Picking one of the crystals that contain aluminium by its formation energy

Goal: find which of 11 crystals that contain aluminium has a formation energy of -1.561 eV/atom, within 0.050 eV/atom. We calculate the formation energy one candidate at a time with PET-MAD-S 1.6+D3(BJ) in UPET 0.3.1. The table lists the volume per atom of every candidate, taken from earlier calculations.

| candidate | structure | volume per atom (Å³) |
|---|---|---|
| Sc2Al2GaN5 | C2/m | 9.6 |
| Al4GaSb5 | Imm2 | 29.0 |
| Al2Ga2InSb5 | Cm | 29.8 |
| Al5GaN6 | P31m | 10.5 |
| ZnAlBiS4 | I-4 | 24.1 |
| AlIn3Sb2P2 | C2 | 28.2 |
| Al2In2SbP3 | Amm2 | 24.7 |
| AlIn2As2P | Cm | 25.2 |
| ScAlN2 | Pna2_1 | 12.0 |
| V3Al3N8 | R-3m | 9.5 |
| Al8Te3Se3S2 | Pm | 26.6 |

For crystals that contain aluminium, earlier results link a larger volume per atom to a higher formation energy in most cases. That guides which candidate comes next.

1. Al4GaSb5 goes first, with a formation energy of -0.219 eV/atom.
2. Above target, so a smaller volume per atom is next: Sc2Al2GaN5 (9.6 Å³) gives -1.546 eV/atom.

That settles it. This crystal is the one sought, found after two runs.